### Finding the strain along [010] under uniaxial stress that gives WMo (Amm2) a target uniaxial stress

For WMo (Amm2), the strain along [010] under uniaxial stress is varied until the uniaxial stress comes to 6.290 GPa within 0.600 GPa. Runs use GPAW with PBEsol. The available settings are -1.5, -0.75, +0.75 and +1.5 %. Runs at other settings are not possible.

The first run, at -1.5 %, gives -6.324 GPa. The value is too low, and more stretching needs more tensile stress. The next setting is therefore +0.75 %, with a result of 3.083 GPa. A straight line through the last two runs reaches the target at about +1.52 %. The nearest available setting, +1.5 %, gives 6.057 GPa. The tolerance is met, which completes the search after three runs.